**Ba2ZrPbO6 (I4/m): biaxial strain in the (001) plane required for a given mean nearest-neighbour distance**

Question: at which biaxial strain in the (001) plane does the mean nearest-neighbour distance of Ba2ZrPbO6 (I4/m) reach 2.2348 Å, within 0.0008 Å? Answered by calculations with PBEsol in VASP. The admissible settings are -0.8, 0, +0.8 and +1.6 %, and no others.

The first run is at 0 % and gives 2.2287 Å. Result so far: too low. Known relation: stretching a crystal usually moves its atoms apart. Next setting accordingly: +1.6 %. Value: 2.2365 Å. The results at 0 % and +1.6 % lie on either side of the target. At +0.8 %, between the two: 2.2327 Å. No setting meets the target. The neighbouring settings +0.8 % and +1.6 % give results on either side of 2.2348 Å, but neither lies within the tolerance. The closer is +1.6 %, with 2.2365 Å. Linear interpolation between the two results reaches the target at about +1.24 %.

All runs described above are listed below in the order in which they were made.

| strain (%) | mean nearest-neighbour distance (Å) |
|---|---|
| 0 | 2.2287 |
| 1.6 | 2.2365 |
| 0.8 | 2.2327 |